Target: a minimum direct gap of 2.83 eV for SrSe (rock salt), to within 0.01 eV. Variable: biaxial strain in the (001) plane. Calculations: PBEsol, SIESTA 5.4.2. Calculations are available only at -3.6, -2.4, -1.2 and 0 %.

At 0 %, the calculation yields 2.91 eV.

The value from the first run, taken at the outermost setting, was too high. This left one side of the range open, and -1.2 % was tried next, with the result 2.84 eV.

This satisfies the tolerance for the target value 2.83 eV, and the search ends after two runs.